**Screening crystals of space group P6/mmm for a target mean nearest-neighbour distance**

The target is a mean nearest-neighbour distance of 1.99 Å within 0.03 Å. Candidates are 14 crystals of space group P6/mmm, calculated successively with MACE-MPA-0 in MACE. Known values of mean atomic mass for all candidates are given below.

| candidate | mean atomic mass (u) |
|---|---|
| ScCo6Ge6 | 64 |
| ErZn5 | 82 |
| LaPd5 | 112 |
| ErPt5 | 190 |
| MnB2 | 26 |
| SrZrRu6Si4 | 75 |
| CeZn5 | 78 |
| MgB2 | 15 |
| YMn6Sn6 | 87 |
| BaGe5 | 83 |
| YCo3B2 | 48 |
| Cu2W | 104 |
| ZrPt6Si6 | 110 |
| TaMo2B6 | 49 |

The choice is guided by earlier results for crystals of space group P6/mmm: those with a higher mean atomic mass mostly have a larger mean nearest-neighbour distance.

The calculation begins with ErZn5 and yields 2.66 Å. Too high. A lower mean atomic mass is needed, so MgB2 (mean atomic mass 15 u) is calculated, giving 2.00 Å. This crystal meets the target of 1.99 Å, ending the search after two runs.